I want to know at what strain along [100] under uniaxial stress the transverse strain of LaTaO4 (Cmc2_1) comes to 1.126 %, within 0.100 %, and I determine this from r2SCAN calculations run in VASP. Only the following settings can be run: -3, -1.5, +1.5 and +3 %.

A first calculation at −1.5 % yields 0.535 %.

The value so far is too low. Since a crystal that is stretched in one direction usually shrinks across it, I moved to −3 %, which gave 1.101 %.

That meets the target within tolerance. I ended the search after two runs.